Here is how I found the biaxial strain in the (001) plane at which Sc3CoC4 (Immm) has a strain normal to the plane of -0.63 %, to within 0.10 %. All runs were done with PET-MAD-S 1.6 in UPET. I should add that I can only run the calculations at -2, -1, +1 and +2 % and at nothing in between.

My starting point was -1 %, and the result there was 0.65 %. Since the value was too high and a crystal that is stretched in a plane usually gets thinner across it, the sensible next step was +1 %. It gave -0.61 %. Since this lies within the tolerance, the search was complete after two runs.